A screen of crystals that contain sulfur by band gap

The aim is to find, among 9 crystals that contain sulfur, a crystal whose band gap is 1.818 eV to within 0.100 eV. Candidates were calculated one after another using PBE0@PBE in GPAW 26.7.0. Structural relaxation was carried out beforehand with PBEsol, and the resulting structures were used without further change. The known mean atomic masses of the candidates are as follows.

```
candidate          mean atomic mass (u)
W3MoS12 (P4)                         65
GeS2 (I-42d)                         46
Li5PS4Cl2 (Amm2)                     22
Zn2SeS (Pmc2_1)                      60
ZnHgSeS (R3m)                        94
AlInS3 (P6_3/mmc)                    48
Zn2TeS (P3m1)                        73
BeS (wurtzite)                       21
SrSnS3 (Pnma)                        61
```

In earlier results for crystals that contain sulfur, crystals with a higher mean atomic mass have mostly shown a smaller band gap. This observation is used to choose among the candidates.

Starting with GeS2, the result is 4.142 eV.

As the result exceeds the target, the search moves to a higher mean atomic mass. The next candidate, ZnHgSeS (94 u), yields 1.901 eV.

The result falls within the tolerance, so this crystal is the one that was looked for, and the search ends after two runs.